My goal was a band gap of 1.017 eV for Mg2PBr (R3m), within 0.050 eV, by adjusting the thickness of a film with (11-20) faces. I did the calculations in VASP 6.6.1 at the PBE level. I can't choose the setting freely. The runs can be done at 4.2, 8.5, 12.7 and 16.9 Å and at no other values.

Starting at 8.5 Å, I got a value of 1.188 eV. Since the value was too high and one run says nothing about the direction, I checked 12.7 Å too and found 0.993 eV. That falls within the tolerance, so I did not need further runs. It took two runs in all.